# Tuning the mean nearest-neighbour distance of MgCu2SiSe2S2 (Fmm2) by strain along [010] under uniaxial stress

To pin down the strain along [010] under uniaxial stress at which MgCu2SiSe2S2 (Fmm2) had a mean nearest-neighbour distance of 2.270 Å, within 0.001 Å, a series of HSE06 runs was made in the unnamed plane-wave code. Only a fixed set of settings was available for the simulations: 0, +1, +2 and +3 %.

A first calculation at +3 % yielded 2.276 Å. With the current value too high, the search drew on a basic fact: stretching a crystal usually moves its atoms apart. Following it, the next run was made at +2 % and gave 2.273 Å.

The last two runs, joined by a straight line, pointed to roughly +1.0 %. At +1 %, the closest setting on offer, the result was 2.270 Å. That settled it. The result lay within the tolerance, and three runs had been enough.

The table that follows records all the runs in the order they took place.

\begin{tabular}{lr}
\hline
strain (\%) & mean nearest-neighbour distance (Å) \\
\hline
3 & 2.276 \\
2 & 2.273 \\
1 & 2.270 \\
\hline
\end{tabular}